**Search among crystals of space group P3m1 for a target mean nearest-neighbour distance**

To find which of 12 crystals of space group P3m1 reaches a mean nearest-neighbour distance of 2.7711 Å within 0.0300 Å, we ran rev-vdW-DF2 calculations in VASP 6.6.1, one candidate at a time.

The candidates and their already known mean atomic masses were as follows.

| candidate | mean atomic mass (u) |
|---|---|
| ZrMoSnSe6 | 86.63 |
| GePb3C2 | 119.71 |
| TiPtSe2S2 | 77.50 |
| Si7Ge4SnC4 | 40.87 |
| Cu2SnPbTe5 | 121.22 |
| ReMoSn2S8 | 64.67 |
| TiSn4Se8S2 | 81.24 |
| Hg2SnTeSe2 | 134.24 |
| Ti3WSe7S | 76.02 |
| SnTeS | 92.79 |
| GaInN2 | 53.14 |
| ZrWTe3Se | 122.81 |

Among crystals of space group P3m1, a higher mean atomic mass had mostly gone with a larger mean nearest-neighbour distance in earlier results, and we chose candidates accordingly.

The first candidate was TiSn4Se8S2, and its mean nearest-neighbour distance came out as 2.6706 Å. The value was below the target. We moved to a higher mean atomic mass and took SnTeS (92.79 u), which gave 2.8004 Å. This crystal met 2.7711 Å, which ended the search after two runs.